### Search over biaxial strain in the (001) plane for a set volume per atom of Ga2InSbAs2 (Imm2)

Ga2InSbAs2 (Imm2): which biaxial strain in the (001) plane gives a volume per atom of 26.807 Å³, to within 0.050 Å³? Calculations with PBEsol in the unnamed code should answer this. Possible settings for the runs: -2, -1, 0, +1 and +2 % only.

The first calculation, at 0 %, comes out at 26.277 Å³.

+2 % next, because the value is too low and stretching a crystal usually gives it more volume. Result: 26.799 Å³. That meets the target of 26.807 Å³ within tolerance. No further runs needed.